## Target volume per atom search across crystals of space group Cmmm

Goal: find which of 9 crystals of space group Cmmm has a volume per atom of 16.143 Å³, within 0.500 Å³. We calculate the volume per atom one candidate at a time with SevenNet-0 in SevenNet.

For guidance we list the known mean atomic mass of each candidate:

| candidate | mean atomic mass (u) |
|---|---|
| TaAlS4 | 56.03 |
| MoSnO4 | 46.44 |
| VCoS4 | 39.69 |
| InAu3BiSb | 172.75 |
| BaCa2Ti3O9 | 33.67 |
| Sr3HfSn2O9 | 54.85 |
| CaZn2Cu3 | 60.25 |
| RbKAl2Cl8 | 38.51 |
| NbV2MoO8 | 34.89 |

Among crystals of space group Cmmm, a higher mean atomic mass mostly goes with a larger volume per atom, according to earlier results. The search uses this to pick candidates. The calculation for Sr3HfSn2O9, our first pick, gives 14.017 Å³. Since the value is too low, we try CaZn2Cu3, which has a higher mean atomic mass (60.25 u). Result: 16.145 Å³. This is the crystal we want, and the search ends.